NbN (WC type) with the thickness of a film with (11-20) faces varied to match a required work function

We wanted to find the thickness of a film with (11-20) faces at which the work function of NbN (WC type) came to 3.65 eV, within 0.01 eV, and answered this with RPBE calculations in VASP. The structures used here had first been relaxed with a different method, PBE. Calculations were limited to the settings 4.4, 5.9, 7.4 and 8.9 Å.

The search started with a run at 8.9 Å, which gave 3.92 eV. With the first run at the end of the available range and its result too high, every remaining candidate lay on one side. We took 7.4 Å next and obtained 3.90 eV.

Moving the right way but not far enough, we took a further step to 5.9 Å. It gave 3.86 eV. That step moved in the right direction but fell short, so we went on to 4.4 Å and obtained 3.65 eV. This was within the tolerance of the target, and the search ended after four runs.